**Determination of the pressure at which NiCu (P3m1) attains a given density**

For NiCu (P3m1), the density depends on the pressure. The aim is to find the setting that gives 9.405 g/cm³ within a tolerance of 0.020 g/cm³, and PET-OMat-S calculations in UPET 0.3.1 are used for this. It is assumed that runs are possible at 0, 2, 4 and 8 GPa and at no other settings.

First, the calculation is carried out at 0 GPa. The result is 9.044 g/cm³.

The next setting is fixed by the observation that pressure raises the density. As the present value is too low, the run is made at 4 GPa. It gives 9.239 g/cm³.

If the last two points are joined by a straight line, the target is met at roughly 7.4 GPa. At 8 GPa, the nearest setting that can be used, the result is 9.418 g/cm³.

The target of 9.405 g/cm³ is thus met within the tolerance, and the search is complete after three runs.